For SiGeN2O (Cm), I searched for the strain along [010] under uniaxial stress that sets its uniaxial stress to −3.4 GPa, within 0.6 GPa, using PBE in GPAW 26.7.0. The settings available to me were limited to -3, -1.5, +1.5 and +3 %.

At +3 %, the result is 6.2 GPa. So far the value was too high. It is well established that more stretching needs more tensile stress, so the next setting to try was +1.5 %, and it gave 3.1 GPa. By a straight line through the last two points, the target should lie around −1.6 %. At −1.5 %, the nearest setting, the result is −3.0 GPa. This is within the tolerance, so the search is over.